At which biaxial strain in the (001) plane does the mean nearest-neighbour distance of ZrHfO4 (Pmmn) reach 2.089 Å, within 0.001 Å? Calculations with MACE-MPA-0 in MACE answer this. Only the values 0, +0.8, +1.6 and +2.4 % can be sampled in the calculations.

At 0 %, the first run gives 2.074 Å. The last value was too low. It is known that stretching a crystal usually moves its atoms apart. This points to +0.8 % as the next setting. The run gave 2.082 Å. The last two runs, joined by a straight line, point to about +1.50 %. At +1.6 %, the nearest available setting, the result is 2.090 Å. The result is within the tolerance, so the search stops. In total we made three runs.